### Selecting from crystals that contain aluminium by elastic constant C44

Which of 11 crystals that contain aluminium has an elastic constant C44 of 95.25 GPa, within 3.00 GPa? The elastic constant C44 is calculated for one candidate at a time with PET-OMat-S in UPET 0.3.1. The formation energy of each candidate is known from earlier calculations and is listed below.

| candidate | structure | formation energy (eV/atom) |
|---|---|---|
| HfTi3Al2C2 | P3m1 | -0.7116 |
| Ti2Al5Co | P4/mmm | -0.4205 |
| AlIn2SbAs4 | P3m1 | -0.0885 |
| Al2CuAg | Heusler | -0.0151 |
| Al2Ga6AsP7 | P3m1 | -0.4457 |
| NbAl2Co8W | P3m1 | -0.1602 |
| Al2GaSbAs2 | I-4m2 | -0.2947 |
| ZnAlAsS | R3m | -0.6510 |
| ZnAl3Pt12 | P4/mmm | -0.6053 |
| Al2B2AsN3 | P3m1 | -0.6488 |
| AlInNi2Cu2 | P3m1 | 0.0891 |

The selection is guided by a trend seen in earlier results for crystals that contain aluminium: those with a higher formation energy tend to have a lower elastic constant C44.

The search starts with NbAl2Co8W, and the result is 35.05 GPa. The result is too low, so a crystal with a lower formation energy is taken next: HfTi3Al2C2, with a formation energy of -0.7116 eV/atom. It gives 96.71 GPa. With this result inside the tolerance, the crystal is identified and the search stops.